Among 9 films with (11-20) faces, one with an electron affinity of 4.03 eV within 0.04 eV is sought. PBEsol+D3(BJ) calculations in GPAW 26.7.0, one candidate at a time. Before these calculations, all structures were relaxed with PBEsol.

The band gap of the candidates, from earlier calculations:

```
candidate             crystal structure                     film  band gap (eV)
In20Sb2As3P15(11-20)                  –  10 Å, Sb at the surface          0.921
Ga4Sb2AsN(11-20)                      –    8 Å, N at the surface          0.323
Ga4Sb2AsP(11-20)                      –    8 Å, P at the surface          0.845
MgZn2SeS2(11-20)                   P3m1                    7.8 Å          2.487
In2TeC(11-20)                       R3m                    7.9 Å          0.699
Ga2AsN(11-20)                      P3m1                    3.6 Å          2.045
MgZn3O4(11-20)                     P3m1                    6.5 Å          1.776
Li2IBr(11-20)                         –    8 Å, I at the surface          4.551
MgSiAs2(11-20)                     P3m1                   10.1 Å          0.417
```

Among films with (11-20) faces, those with a larger band gap have mostly had a smaller electron affinity in earlier results, which guides the search.

Starting with Ga2AsN(11-20): electron affinity 3.19 eV. Since the target is undershot, the next candidate is Ga4Sb2AsN(11-20), whose band gap is smaller at 0.323 eV, and it returns 4.25 eV. Linear estimate for band gap: about 0.680 eV. Next In2TeC(11-20), the nearest remaining at 0.699 eV: 4.06 eV. This crystal is the one looked for, and the search ends here.